## The biaxial strain in the (110) plane that gives GaInN2 (P-4m2) a chosen strain normal to the plane

The target is a strain normal to the plane of 1.4 % for GaInN2 (P-4m2), within 0.3 %. The setting to vary is biaxial strain in the (110) plane. Each run uses SevenNet-l3i5+D3(BJ) in SevenNet. The settings at which a calculation may be performed are restricted to -2, -1, +1 and +2 %.

The search begins at +1 %. There the value is -1.3 %. So far the result was too low. It is known that a crystal that is stretched in a plane usually gets thinner across it. That pointed to -1 % as the next setting. The run gave 1.3 %. This is within the tolerance. The search ends here.